**Finding the biaxial strain in the (001) plane that gives Sc3AlB2N6 (Cm) its wanted minimum direct gap**

This search targets a minimum direct gap of 1.717 eV, within 0.010 eV, for Sc3AlB2N6 (Cm). The variable is the biaxial strain in the (001) plane, and PBE calculations in VASP 6.6.1 supply each value. We restrict the runs to -0.5, 0, +0.5 and +1 %, and no intermediate settings are computed.

Starting at -0.5 %, we find 1.561 eV. With the first run at the edge of the range and its value too low, every remaining candidate lies on one side. The search turns to +0.5 % and obtains 1.717 eV. With this result inside the tolerance, the search concludes.